**Dependence of the film height of InBiSb4Te9 (single layer) on the biaxial strain in its plane and choice of a working point**

At which biaxial strain in its plane does the film height of InBiSb4Te9 (single layer) reach 7.451 Å, within 0.010 Å? This is answered by calculations with PBEsol in VASP. We can perform runs at -1.6, -0.8, 0, +0.8 and +1.6 %, but at no other settings.

We begin at +1.6 %, which yields 7.273 Å. The starting setting was the most extreme one available, and the value it produced was too low. It follows that the answer must lie among the settings on one side only. The next step therefore takes +0.8 %, with the result 7.335 Å. The last two runs, joined by a straight line, point to roughly -0.70 %. The closest setting that can be used is -0.8 %, and it yields 7.456 Å. The deviation from the target is now within the tolerance. The search therefore ends after three runs.